At what pressure would the mean nearest-neighbour distance of Nb3Sb2 (R-3m) reach 2.8663 Å, within 0.0008 Å? Calculations with r2SCAN+D3(BJ)-ATM in the unnamed plane-wave code were used to find out. Only a fixed set of settings was available for the simulations: 0, 1, 2 and 4 GPa.

The first run, at 1 GPa, gave 2.8623 Å.
With the current value too low, the search drew on a basic fact: pressure usually brings the atoms closer together. Following it, the next run was made at 0 GPa and gave 2.8666 Å.
This result fell within the tolerance, so no further runs were needed. In all, the search took two runs.